# Selection by effective hole mass from crystals that contain aluminium

The search covers 14 crystals that contain aluminium. Effective hole mass is calculated successively with r2SCAN in VASP until a value within 0.040 mₑ of 0.947 mₑ is found. The table lists the band gap of every candidate, taken from earlier calculations.

| candidate | band gap (eV) |
|---|---|
| Al2CO (R-3m) | 1.22 |
| AlGa4InP6 (P3m1) | 1.39 |
| ScAl2GaS6 (R3) | 1.86 |
| AlGa2BAs4 (Cm) | 0.80 |
| Al2CO (P-4m2) | 1.40 |
| ScAl2GaO6 (P-3m1) | 4.14 |
| HfTiAl4O10 (Amm2) | 3.60 |
| YSc2AlN4 (I-4m2) | 0.83 |
| LuAlO3 (P6_3/mmc) | 4.18 |
| Al3GaO6 (Cm) | 4.52 |
| AlB2As2P (P3m1) | 1.02 |
| GaAl3N4 (P-43m) | 4.00 |
| AlInB2N4 (Pm) | 1.29 |
| ZnAlAsS (R3m) | 1.81 |

Earlier results for crystals that contain aluminium show that those with a larger band gap mostly have a larger effective hole mass. This guides the choice of candidates.

1. First calculated: AlInB2N4, with an effective hole mass of 0.636 mₑ.
2. The result falls short of the target. The next choice, ZnAlAsS, has a larger band gap of 1.81 eV and gives 0.305 mₑ.
3. ZnAlAsS does not follow the rule of thumb: its result lies further from the target. Band gap alone does not determine the outcome. Since the value is below the target, HfTiAl4O10 is chosen for its larger band gap (3.60 eV). Result: 1.071 mₑ.
4. Above target. A candidate with a smaller band gap is taken: ScAl2GaS6, band gap = 1.86 eV, giving 0.973 mₑ.

This crystal fits the search, which ends after four runs.